The aim was to find the share of P replaced by As at which the lattice parameter a of CdGeP2 (I-42d) reached 5.935 Å, within 0.010 Å. Each run was a PET-MAD-S 1.6 calculation in UPET 0.3.1. Runs were possible only at 0, 25, 50, 75 and 100 %.

The first run, at 50 %, gave 5.873 Å.

The value fell short of the target, and one run alone gave no direction. A run at 0 % followed and gave 5.780 Å.

The straight line through the two latest points met the target at about 83 %. At 75 %, the nearest available setting, the result was 5.932 Å.

This met the target within the tolerance. In all, three runs were made.